The aim is to find the biaxial strain in the (001) plane at which the mean nearest-neighbour distance of HfNb3O8 (Immm) reaches 2.004 Å, within 0.002 Å. Calculations with PBE in Quantum ESPRESSO are used. The available settings are limited to -3, -2, -1 and 0 %.

A first run at 0 % gives 2.051 Å. The current value is too high, and stretching a crystal usually moves its atoms apart. The search therefore moves to -1 %, which yields 2.035 Å. Fitting a straight line to the last two runs puts the target near -2.9 %. At -3 %, the nearest available setting, the result is 2.003 Å. This lies within the tolerance, and the search is complete.